### A search among crystals that contain zirconium for a given electronic permittivity

Which of 10 crystals that contain zirconium has an electronic permittivity of 4.708, to within 0.090? To answer this, candidates are calculated one after another with r2SCAN+D3(BJ), using the unnamed code. Earlier calculations give the following values of the band gap for the candidates.

```
candidate   structure  band gap (eV)
BaSrZrPdO6      F-43m            1.6
Zr2SiGeO8       I-4m2            5.3
ZrHf2S6         P-3m1            1.2
Ba2ZrPdO6       Fm-3m            1.5
ZrGeO4       I4_1/amd            5.2
ZrO2         I4_1/amd            4.5
ZrO2         P4_2/mnm            4.1
ZrSiO4       I4_1/amd            5.3
Sr2ZrPdO6       Fm-3m            1.8
Zr3HfO8         P-42m            4.7
```

For crystals that contain zirconium, a larger band gap has mostly been accompanied by a lower electronic permittivity in earlier results. This relation is used to direct the search.

1. The first candidate is ZrHf2S6, whose electronic permittivity comes out as 7.714.
2. As the value is too high, the search moved to a larger band gap, taking Zr2SiGeO8 (5.3 eV). The outcome was 4.007.
3. A linear estimate from the last two results suggests a band gap of roughly 4.5 eV. The closest remaining candidate is ZrO2 (I4_1/amd), with 4.5 eV, whose calculation yielded 4.122.
4. As the value is too low, the search moved to a smaller band gap, taking ZrO2 (P4_2/mnm) (4.1 eV). The outcome was 4.669.

As this agrees with the target of 4.708, the crystal in question is the one sought, found after four runs.